The question here is what strain along [0001] under uniaxial stress brings the density of SnC (P6_3mc) to 6.65 g/cm³, to within 0.01 g/cm³. Calculations with PBE in the unnamed code answer it. Calculations were possible at -1.2, 0, +1.2 and +2.4 %, and at no other settings.

Starting point 0 %, result 6.60 g/cm³. The value so far is too low. Since stretching a crystal usually lowers its density, the next run goes to −1.2 %, which gives 6.66 g/cm³. That meets the target of 6.65 g/cm³ within the tolerance. The search is finished. If one wanted exactly 6.65 g/cm³, interpolation points to about −1.00 %.